Crystals of space group P2/m that contain molybdenum: finding a match for a target formation energy

Here we have 12 crystals of space group P2/m that contain molybdenum, and we want the one whose formation energy is 0.3699 eV/atom, within 0.0400 eV/atom. We'll compute formation energy candidate by candidate with PBEsol in VASP.

We already have the mean atomic mass for every candidate, listed below.

```
candidate  mean atomic mass (u)
WMo3                        118
WMo                         140
NiMo3                        87
TiNbMo2                      83
NbVMo2                       84
MnMoB8                       24
NbCrMo2N4                    49
AgMo3                        99
NbWMo2                      117
IrRuMo2O8                    51
TiCr2MoN4                    38
TiMo3                        84
```

Earlier results for crystals of space group P2/m that contain molybdenum show that those with a higher mean atomic mass mostly have a higher formation energy. We can use that to guide the choice.

1. We start with NiMo3, and its formation energy comes out at 0.1278 eV/atom.
2. This is too low. A crystal with a higher mean atomic mass is next. This is AgMo3, with a mean atomic mass of 99 u. It gives 0.3646 eV/atom.

So this is the crystal we were looking for.